Locating a crystal with a set formation energy among crystals that contain zinc

The formation energy of 11 crystals that contain zinc is calculated one candidate at a time, with vdW-DF-C09 in SIESTA 5.4.2, until one reaches -0.49 eV/atom within 0.10 eV/atom.

The volume per atom of each candidate, known from earlier calculations, is listed below.

```
candidate      structure  volume per atom (Å³)
Zn2CdTe3           I-4m2                 31.02
Mg4Zn2Te3S3           Cm                 26.36
MgZn5O6             P3m1                 11.87
Sr3CaZn2W2O12         P1                 12.25
Zn2HgO3               R3                 13.47
Zn2HgTe3           I-4m2                 31.29
Zn3TeSe2           I-4m2                 25.02
Zn2Al2S5           P-3m1                 17.14
MgZn2Te3           I-4m2                 30.74
ZnCu3O4            Pm-3m                  9.30
SrCa3Zn2W2O12         P1                 11.84
```

Earlier results for crystals that contain zinc show that a larger volume per atom mostly goes with a higher formation energy. This guides the choice of candidates.

1. ZnCu3O4 is calculated first and gives -0.99 eV/atom.
2. The result lies below the target, so Zn2HgO3 is tried next, as its volume per atom is larger (13.47 Å³). It gives -1.18 eV/atom.
3. The rule of thumb fails for Zn2HgO3, whose result lies further from the target. The volume per atom is not the only factor. To bring the value up, I turned to a crystal with a larger volume per atom. That was Zn3TeSe2, at 25.02 Å³, which gave -0.47 eV/atom.

This is within the tolerance, and the search stops at this crystal after three runs.